# Tuning WMo3N4 (P-6m2) to a set volume per atom through the strain along [0001] under uniaxial stress

Question: at which strain along [0001] under uniaxial stress does the volume per atom of WMo3N4 (P-6m2) reach 9.936 Å³, within 0.010 Å³? Calculations with MACE-MPA-0 in MACE answer it. Runs are available only at -4.5, -3, -1.5 and 0 %.

The first run is at −4.5 %. It gives 9.745 Å³. The value so far is too low. Since stretching a crystal usually gives it more volume, the next setting is −1.5 %. It gives 9.867 Å³. By a straight line through the last two results, the target lies near +0.2 %. So the next run is at 0 %. It gives 9.938 Å³. This meets the target of 9.936 Å³. No further runs.

The runs above are collected in the following table, oldest first.

| strain (%) | volume per atom (Å³) |
|---|---|
| −4.5 | 9.745 |
| −1.5 | 9.867 |
| 0 | 9.938 |